Locating a wanted mean nearest-neighbour distance among crystals of space group I-42m

The mean nearest-neighbour distance of 12 crystals of space group I-42m is calculated one by one with PBE in SIESTA 5.4.2 until one comes within 0.030 Å of 2.715 Å. The following table lists the candidates and their mean atomic masses, which are already known.

| candidate | mean atomic mass (u) |
|---|---|
| LaYSc2O6 | 41.37 |
| Cu2HgSiTe4 | 108.27 |
| Mg4Te3Se | 69.87 |
| TiCdCu2S4 | 51.95 |
| Zr3HfO8 | 48.35 |
| ZnAg2SnS4 | 66.01 |
| BaSrZr2O6 | 50.34 |
| AlGa3P4 | 45.01 |
| RbScTi2O6 | 32.22 |
| RbNa3O12 | 21.65 |
| Ta3GeO8 | 61.96 |
| Cu2ZnSnS4 | 54.93 |

The search is guided by earlier results for crystals of space group I-42m, in which those with a higher mean atomic mass mostly also have a larger mean nearest-neighbour distance.

The first result is that of RbScTi2O6: 2.078 Å. This is too low, so a crystal with a higher mean atomic mass is next: Mg4Te3Se, whose mean atomic mass is 69.87 u. It gives 2.711 Å. The search ends here, as this crystal is the one that was looked for.